Searching crystals of two elements for a target Young's modulus

Candidates: 10 crystals of two elements. Wanted: a Young's modulus of 111.48 GPa, tolerance 10.00 GPa. The Young's modulus is computed candidate by candidate with vdW-DF in SIESTA.

The mean nearest-neighbour distance of each candidate is known from earlier calculations. The table below lists them.

\begin{tabular}{lrr}
\hline
candidate & structure & mean nearest-neighbour distance (Å) \\
\hline
Co3Mo & Cu3Au type & 2.5646 \\
TaCo3 & Cu3Au type & 2.6004 \\
Mg2Si & antifluorite & 2.7848 \\
ZnO & zinc blende & 2.0293 \\
LiMg & CsCl type & 2.9911 \\
LiMg & P4/mmm & 2.9975 \\
ZnO & P4\_2/mnm & 1.9928 \\
LiAg & CsCl type & 2.7870 \\
ZnO & rock salt & 2.1901 \\
OsS2 & Pa-3 & 2.3727 \\
\hline
\end{tabular}

Earlier results for crystals of two elements show a trend. Those with a larger mean nearest-neighbour distance mostly have a lower Young's modulus. This guides the choice of the next candidate.

Candidate 1 is ZnO (rock salt). The calculated Young's modulus is 202.96 GPa. Too high. So the next pick has a larger mean nearest-neighbour distance. Co3Mo, with 2.5646 Å, gives 328.80 GPa. The rule of thumb fails for Co3Mo. Other factors besides the mean nearest-neighbour distance matter. The search continues. Next comes LiMg (P4/mmm), chosen for its larger mean nearest-neighbour distance of 2.9975 Å because the last result was too high, and it yields 40.32 GPa. Linear estimate: mean nearest-neighbour distance about 2.8907 Å. Closest left: LiMg (CsCl type), at 2.9911 Å. Value: 44.03 GPa. That is too low. Next comes a crystal with a smaller mean nearest-neighbour distance: Mg2Si, at 2.7848 Å. It gives 105.97 GPa. This is the crystal that was looked for. The search ends here.